Sought here is a crystal among 12 crystals of space group C2 with a minimum direct gap of 4.9 eV, within 0.2 eV. Values come from PBE in CP2K 2026.2, one candidate at a time. All crystal structures had been relaxed with PBEsol before these calculations. Known values of mean atomic mass for the candidates are as follows.

| candidate | mean atomic mass (u) |
|---|---|
| ZnGa4CdSe8 | 77.75 |
| HfTi2O6 | 41.14 |
| Al5Ga2As7 | 57.06 |
| Al3Ga2Sb5 | 82.92 |
| LuYSi2O7 | 39.28 |
| LuSc5Ta2O14 | 44.80 |
| LiAgP2Se6 | 65.06 |
| ZrWBi2O8 | 68.42 |
| Y2TaNbO8 | 48.30 |
| Al2In2S5O | 45.99 |
| Si6Ge7Sn | 56.83 |
| HfSi2O6 | 36.74 |

For crystals of space group C2, a higher mean atomic mass has mostly gone with a smaller minimum direct gap in earlier results. The choice is guided by that.

A first calculation, for Al3Ga2Sb5, returns 1.0 eV.

Too low. Turning to a lower mean atomic mass, the next candidate is Y2TaNbO8 (48.30 u), which gives 3.9 eV.

That is too low, so a crystal with a lower mean atomic mass is next: LuYSi2O7, whose mean atomic mass is 39.28 u. It gives 5.0 eV.

This crystal is the one sought, matching 4.9 eV. The search ends after three runs.